Which of 11 crystals that contain silicon has a minimum direct gap of 3.3 eV, within 0.1 eV, is determined by calculating the minimum direct gap for one candidate at a time with PBE in CP2K. The mean atomic mass is already known for each candidate and is listed below.

\begin{tabular}{lrr}
\hline
candidate & structure & mean atomic mass (u) \\
\hline
ZrSiO4 & P-3m1 & 30.55 \\
YInSiGeO7 & P1 & 37.86 \\
Hf3SiO8 & C2/m & 57.63 \\
SiGe2SnO8 & P3 & 35.00 \\
HfSi2N4 & Pm & 41.53 \\
ZrSiN2O & Cm & 32.66 \\
MgSiO3 & Pnma & 20.08 \\
TiSiO4 & Pmc2\_1 & 23.32 \\
Mg4SiSnO8 & P2/m & 26.57 \\
Si5GeC6 & P31m & 23.76 \\
Sr2Si2GeO8 & P4bm & 33.23 \\
\hline
\end{tabular}

The choice is guided by earlier results for crystals that contain silicon, in which a higher mean atomic mass mostly came with a smaller minimum direct gap.

1. The search starts with HfSi2N4, which gives 2.5 eV.
2. A lower mean atomic mass is sought because the last value is too low. The candidate ZrSiO4 (30.55 u) is taken and gives 4.0 eV.
3. A straight line through the last two results puts the target at a mean atomic mass of about 35.67 u. Of the remaining candidates, SiGe2SnO8 comes nearest (35.00 u) and gives 2.7 eV.
4. A straight-line estimate through the last two results gives a mean atomic mass of about 32.95 u. The nearest remaining candidate, Sr2Si2GeO8 at 33.23 u, yields 3.4 eV.

The crystal sought is thereby found, and no further candidates are examined.